For ZnS (wurtzite), we seek the share of Zn replaced by Hg at which the lattice parameter a equals 4.10 Å within 0.02 Å, using PBEsol calculations in VASP. For reference, the available settings are 0, 25, 50, 75 and 100 %, and no others.

We begin at 25 %, which gives 3.87 Å. That lies too low. To see how the value responds, a second run follows at 75 %, giving 4.06 Å. The value moved toward the target but did not reach it. Going further, to 100 %, gives 4.17 Å. Between 75 % and 100 %, two adjacent settings, the result passes the target of 4.10 Å without landing within the tolerance. The nearer one is 75 %, which gives 4.06 Å. A linear estimate places the target at about 84 %.